Which share of Sc replaced by Lu gives ScS (rock salt) a volume per atom of 18.154 Å³, within 0.100 Å³? This is found by calculation, with MACE-MPA-0 in MACE. The available settings are 0, 25, 50, 75 and 100 %, and no others.

A first run is made at 100 %. It gives 19.721 Å³.

75 % comes next and gives 19.256 Å³. The opening run, made at the end of the range, came out too high, which left only one direction to search.

A straight line through the last two runs reaches the target at about 16 %. The nearest available setting, 25 %, gives 18.223 Å³.

This lies close enough to the target of 18.154 Å³, and the search stops after three runs.

Summary of every run, earliest first.

\begin{tabular}{lr}
\hline
share replaced (\%) & volume per atom (Å³) \\
\hline
100 & 19.721 \\
75 & 19.256 \\
25 & 18.223 \\
\hline
\end{tabular}